### Searching among crystals of space group Amm2 for a wanted band gap

The goal is to find which of 9 crystals of space group Amm2 has a band gap of 3.6 eV, within 0.1 eV. The band gap is calculated with r2SCAN in the unnamed plane-wave code, one candidate at a time.

The next table shows one value per candidate. It is the formation energy, taken from earlier calculations.

| candidate | formation energy (eV/atom) |
|---|---|
| KLuTi2O6 | -3.2386 |
| NbAlPb2O6 | -2.3280 |
| V2Co4SiGe3 | -0.0243 |
| InCuSn | 0.1109 |
| CsLaZrHfO6 | -3.4488 |
| Al10GaInAs12 | -0.5918 |
| TiTaNb5Ru7 | -0.3566 |
| ZrTiPb2O6 | -2.6158 |
| Hf2TiNbN2 | -1.2901 |

We use a trend to guide the search. For crystals of space group Amm2, earlier results link a higher formation energy to a smaller band gap in most cases.

For the first run, I chose KLuTi2O6. Its calculated band gap is 2.8 eV.

This result is too low. So the next candidate should have a lower formation energy. I chose CsLaZrHfO6, with a formation energy of -3.4488 eV/atom. It gives 3.6 eV.

The target of 3.6 eV is met within the tolerance. The search over crystals took two runs.